# Thickness of a film with (010) faces as a means to set the mean nearest-neighbour distance of KCSN (Pbcm)

The question is at which thickness of a film with (010) faces the mean nearest-neighbour distance of KCSN (Pbcm) reaches 1.6848 Å, within 0.0020 Å. Calculations with PBEsol in GPAW 26.7.0 answer it. Values can be obtained at 6.6, 9.9, 13.1 and 16.4 Å, but not in between.

The first setting is 9.9 Å. It gives 1.7033 Å. This lies above the target. To find the direction, a second run is made at 6.6 Å. The result is 1.6848 Å. This meets the target of 1.6848 Å within the tolerance. The search is complete.